## Finding a crystal with a chosen change in volume per atom among antimony-doped crystals

Among 15 antimony-doped crystals, we look for a change in volume per atom of 4.6 %. Anything within 0.2 % will do. The change in volume per atom comes from PBEsol calculations in VASP 6.6.1, done for one candidate after another.

From earlier calculations, we have the following values of distance to the site's neighbours.

```
candidate	crystal structure	defect	mean distance to neighbours (Å)
Hf2SnC	P6_3/mmc	Sb-doped, cell of 32 atoms	3.168
Al4As3P	Amm2	Sb-doped, cell of 32 atoms	2.598
C	diamond	Sb-doped, +0.5% biaxial strain in the (111) plane, cell of 32 atoms	1.918
Zn2CdSe3	P3m1	Sb-doped, cell of 24 atoms	2.791
Si9Ge	I-4	Sb-doped, cell of 30 atoms	2.576
GeSn3O8	Pmmm	Sb-doped, cell of 24 atoms	2.036
Si5GeSn2	Cmm2	Sb-doped, cell of 32 atoms	2.707
Zn3CdSeS3	R3m	Sb-doped, cell of 32 atoms	2.730
Ag2Te	P2_1/c	Sb-doped, cell of 24 atoms	2.870
CdHg2Te3	P3m1	Sb-doped, cell of 24 atoms	2.735
Ti3Si3N8	P-6	Sb-doped, cell of 28 atoms	2.019
Si3N4	I-43d	Sb-doped, cell of 28 atoms	2.083
TiPt6Si2	P-6	Sb-doped, cell of 27 atoms	2.751
CaPbF4	R-3m	Sb-doped, −1% biaxial strain in the (0001) plane, cell of 24 atoms	2.499
PtSn2	fluorite	Sb-doped, cell of 24 atoms	2.816
```

We can use a trend seen in antimony-doped crystals. Those with a larger distance to the site's neighbours mostly have a smaller change in volume per atom.

We start with Sb-doped CaPbF4. The result is 0.3 %.

Since the value is too low, a crystal with a smaller distance to the site's neighbours is chosen next. This is Sb-doped C, with 1.918 Å, and it gives 4.7 %.

So this is the crystal that matches the target of 4.6 %. The search ends.